Among 9 crystals of three elements, the workflow seeks one with an effective hole mass within 0.020 mₑ of 0.234 mₑ, calculating the effective hole mass with PBEsol in Quantum ESPRESSO for one candidate at a time. The following band gaps come from earlier calculations on the candidates.

| candidate | structure | band gap (eV) |
|---|---|---|
| LiAg3Br4 | Pm-3m | 0.61 |
| CaZn2As2 | P-3m1 | 0.45 |
| LiBeSb | P4/nmm | 0.63 |
| SiSnSe4 | C2 | 0.95 |
| Sc5AlN6 | P31m | 0.60 |
| CaTiO3 | Pnma | 2.46 |
| BaPH | R3m | 0.60 |
| MgHgS2 | P-4m2 | 1.04 |
| LiAsSe2 | Cm | 0.37 |

Earlier results for crystals of three elements indicate that those with a larger band gap mostly have a larger effective hole mass, and the search uses this. CaZn2As2 comes first and gives 0.143 mₑ. Too low. A candidate with a larger band gap is next, LiBeSb (0.63 eV), which gives 0.224 mₑ. With this crystal the target 0.234 mₑ is met, and the search ends after two runs.